For Sn (diamond), the biaxial strain in the (001) plane is varied until the mean nearest-neighbour distance comes to 2.825 Å, within 0.001 Å. The calculations use r2SCAN in VASP. The choice of setting is restricted to -3, -2, -1 and 0 %.

At -3 %, the result is 2.815 Å. Because stretching a crystal usually moves its atoms apart, a value that is too low calls for a move toward -1 %. That run gives 2.834 Å.

From the last two runs, a linear estimate gives roughly -1.9 %. The closest setting that can be used is -2 %. It yields 2.824 Å. That meets the target of 2.825 Å. Search complete.